The share of Ba replaced by Sr is sought at which BaCl2 (P-62m) has a lattice parameter a of 7.644 Å, to within 0.020 Å. The lattice parameter a is calculated with PBEsol using Quantum ESPRESSO 7.5. Calculations are available only at the following settings: 0, 33.3, 66.7 and 100 %.

The first run, at 66.7 %, gives 7.782 Å. Too high so far. The direction cannot be inferred from a single run, so the next run is at 100 %, with a result of 7.635 Å. This meets the target within the tolerance. In total, two runs were needed. Interpolation between the runs gives about 98.0 % as the setting for exactly 7.644 Å.